This search determined the thickness of a film with (010) faces at which the density of states near the Fermi level of Al3CoRhRu (Amm2) equalled 0.54 states/eV per atom within 0.02 states/eV per atom, using r2SCAN in the unnamed code. Only the settings 4.1, 6.2, 8.3 and 10.3 Å were open to calculation.

The first run, at 4.1 Å, gave 0.88 states/eV per atom. At the outermost setting, the first run had returned a value above the target. The search continued on the one remaining side with 6.2 Å, which gave 0.63 states/eV per atom. The direction was right but the step too short, and a run further on, at 10.3 Å, followed, giving 0.40 states/eV per atom. The runs at 6.2 Å and 10.3 Å enclosed the target. A run at 8.3 Å, lying between them, gave 0.55 states/eV per atom. This was within the tolerance, and the search ended.